Screening crystals that contain hafnium for a target formation energy

One of 12 crystals that contain hafnium is wanted whose formation energy is −0.6341 eV/atom within 0.0800 eV/atom. The formation energy comes from r2SCAN runs in VASP, one crystal per run. Previous calculations provide the mean nearest-neighbour distance for each candidate, shown in the table.

| candidate | structure | mean nearest-neighbour distance (Å) |
|---|---|---|
| Zr3Hf2VN6 | C2 | 2.222 |
| HfSi2PbO8 | Imm2 | 1.809 |
| Hf2NbN3 | Cmcm | 2.211 |
| CaHf2PbO6 | I-42m | 2.165 |
| Hf2N2O | I4/mmm | 2.016 |
| Hf3As4 | I-43d | 2.747 |
| HfWSiGeO8 | P-1 | 1.846 |
| HfCd4SiO8 | P2/m | 2.037 |
| HfW2Si6 | C2/m | 2.617 |
| SrHfN2 | R-3m | 2.345 |
| Hf2TiIrSi4 | Pm | 2.505 |
| Hf2SeN2 | P-3m1 | 2.277 |

The mean nearest-neighbour distance serves as a guide here, since earlier results for crystals that contain hafnium show that a larger mean nearest-neighbour distance mostly comes with a higher formation energy.

1. The calculation for Hf2N2O, the first candidate, yields −2.5368 eV/atom.
2. Below the target. Next is HfW2Si6, whose mean nearest-neighbour distance is larger at 2.617 Å, with a result of −0.2950 eV/atom.
3. A straight line through the last two results puts the target at a mean nearest-neighbour distance of about 2.526 Å. Nearest among the rest is Hf2TiIrSi4 (2.505 Å), which gives −0.6095 eV/atom.

That is the crystal sought. Search complete after three runs.